**Finding the right share of C replaced by N for a target mean nearest-neighbour distance of TiC (rock salt)**

For TiC (rock salt), which share of C replaced by N brings the mean nearest-neighbour distance to 2.124 Å, give or take 0.002 Å? We find out by running PBEsol in Quantum ESPRESSO. Only the settings 0, 25, 50, 75 and 100 % can actually be computed here.

At 100 %, the first result is 2.102 Å. We started at the edge of the range and landed too low. From here the search can only go one way, so we try 50 %. This gives 2.123 Å. This lands close enough to 2.124 Å, and we stop.